Among 16 crystals of four elements, one with a mean nearest-neighbour distance of 2.27 Å within 0.03 Å is sought. WC calculations in SIESTA, one candidate at a time.

Known mean atomic mass of each candidate:

| candidate | mean atomic mass (u) |
|---|---|
| SrBiSbO6 (P312) | 57.15 |
| Zn5CdTe3Se3 (P3m1) | 88.25 |
| Al2In2As3N (Pm) | 65.30 |
| ZrHf2TaN4 (I-4m2) | 85.65 |
| TaSiSnC (P3m1) | 84.94 |
| ZrHfCd2O6 (P4/mmm) | 59.05 |
| Cd2CoNiSb8 (P-1) | 109.71 |
| ZnAlPSe (R3m) | 50.58 |
| Cs2CuAsBr6 (P4/mmm) | 88.37 |
| Ga3CuP2Te2 (P-4m2) | 73.73 |
| CuAgPdSb (F-43m) | 99.90 |
| AlIn3As3N (P3m1) | 76.28 |
| Mg2TiGeO6 (C2/m) | 26.51 |
| GeSn4Te3S2 (I4mm) | 99.44 |
| Zr2HfTiO8 (C222) | 44.73 |
| Cd4HgTe4Se (R3m) | 123.96 |

The search is guided by earlier results for crystals of four elements: where the mean atomic mass is higher, the mean nearest-neighbour distance is mostly larger as well.

SrBiSbO6 first. Its mean nearest-neighbour distance comes out as 2.11 Å. Since the result falls short, the next pick has a higher mean atomic mass: Ga3CuP2Te2 at 73.73 u, yielding 2.46 Å. A straight line through the last two results gives a mean atomic mass of about 64.73 u. The nearest candidate left, Al2In2As3N with 65.30 u, gives 2.28 Å. Match found after three runs: this crystal meets 2.27 Å within tolerance.